## Finding the shear strain between [001] and [100] that sets the band gap of SiO2 (P4_32_12)

For SiO2 (P4_32_12) we seek the shear strain between [001] and [100] that brings its band gap to 5.831 eV, allowing a tolerance of 0.006 eV. The calculations are run with AM05 in ABINIT 10.8.3. The crystal structures had been relaxed beforehand with LDA. We are restricted to the settings 0, +2.25, +4.5 and +6.75 %, since runs are possible at these and at no others.

A first calculation at 0 % yields 5.849 eV.

The opening run, at an extreme setting, gave too high a value. That leaves settings on a single side. Next is +2.25 %, with a result of 5.830 eV.

This lies within the tolerance, so we are finished after two runs.